### Which of the crystals of three elements has the wanted minimum direct gap

The task is to find which of 9 crystals of three elements has a minimum direct gap of 0.627 eV, within 0.050 eV. The minimum direct gap is calculated for one candidate at a time, with HSE03 in VASP. Before these calculations, the structures were relaxed with r2SCAN+D3(BJ), which is not the method used for the values themselves. Each candidate's mean atomic mass is known already. These values are listed below.

| candidate | structure | mean atomic mass (u) |
|---|---|---|
| WMo3S8 | Imm2 | 60.7 |
| Mo2TeSe3 | Imm2 | 92.7 |
| BiSbTe3 | R3m | 142.7 |
| Au5HI4 | I4/mmm | 149.3 |
| AlB7As8 | Pmm2 | 43.9 |
| Ga4SeS3 | Cm | 56.8 |
| Au5HCl4 | I4/mmm | 112.8 |
| Bi3SbTe6 | R3m | 151.4 |
| AlB7P8 | Pmm2 | 21.9 |

Among crystals of three elements, a higher mean atomic mass has mostly gone together with a smaller minimum direct gap in earlier results. This trend, which we apply only within crystals of three elements, guides our choice.

The search starts with Bi3SbTe6, for which the result is 0.554 eV.

The value is too low. A lower mean atomic mass should help, so we take BiSbTe3, whose mean atomic mass is 142.7 u, and obtain 0.462 eV.

This goes against the rule of thumb, since BiSbTe3 lands further from the target. Other things than the mean atomic mass matter too, and the search carries on. Since the result is below the target, we turn to a crystal with a lower mean atomic mass, namely Au5HCl4 (112.8 u). It gives 0.670 eV.

This crystal satisfies the target of 0.627 eV, which ends the search.